Target: an effective hole mass of 1.15 mₑ for Mo4Se7S (P3m1), within 0.01 mₑ. The biaxial strain in the (0001) plane is varied. Runs use PBE+D3(BJ) in GPAW 26.7.0. Runs are available only at -1.5, -1, -0.5 and 0 %.

First run: 0 %, giving 1.09 mₑ. The first run sat at an extreme setting and came out too low. That leaves settings on one side only. -1 % is next. It gives 1.23 mₑ.

A linear estimate from the last two runs puts the target at about -0.43 %. The next run is at -0.5 %, the nearest setting. Result: 1.15 mₑ. This meets the target of 1.15 mₑ. No further runs.